This search looks through 11 crystals that contain oxygen for an electronic permittivity of 2.559, within 0.200. I ran PBE calculations in VASP 6.6.1 for one candidate after another. From earlier calculations I already have the minimum direct gap for every candidate, as shown in the following table.

```
candidate                  minimum direct gap (eV)
ScTaO4 (P-4m2)                               2.881
LiNO3 (R-3c)                                 3.358
CaBe3O4 (P-62c)                              3.887
GaPO4 (P3_121)                               4.523
LiAgSO4 (P6_3)                               2.795
HfMoPbO6 (F-43m)                             1.348
AgNO3 (R-3c)                                 1.875
MgTiO3 (cubic perovskite)                    2.158
SrSnO3 (Cmcm)                                2.135
Ba3ZrSn2O9 (P4/mmm)                          1.555
TiGeO3 (cubic perovskite)                    2.149
```

Earlier results for crystals that contain oxygen show that those with a larger minimum direct gap mostly have a lower electronic permittivity. I use this to guide the choice.

Starting candidate: LiAgSO4, result 2.816. The result is above the target. Next came ScTaO4, with a larger minimum direct gap of 2.881 eV, which gave 6.030. For ScTaO4 the value moved the wrong way, so the minimum direct gap is only a rough guide. The search continued. Since the value exceeds the target, I took GaPO4, whose minimum direct gap is larger at 4.523 eV. The result was 2.677. With this result inside the tolerance, I have found the crystal, after three runs.